Using PBEsol in VASP 6.6.1, the biaxial strain in its plane is varied until the mean nearest-neighbour distance of BiSbTe3 (single layer) lies within 0.0010 Å of 3.0349 Å. The available settings were limited to 0, +0.75, +1.5 and +3 %.

The search begins at 0 %, with a result of 3.0240 Å. The value so far is too low. Since stretching a crystal usually moves its atoms apart, the next setting is +1.5 %, which gives 3.0353 Å. This is within the tolerance, and the search ends after two runs.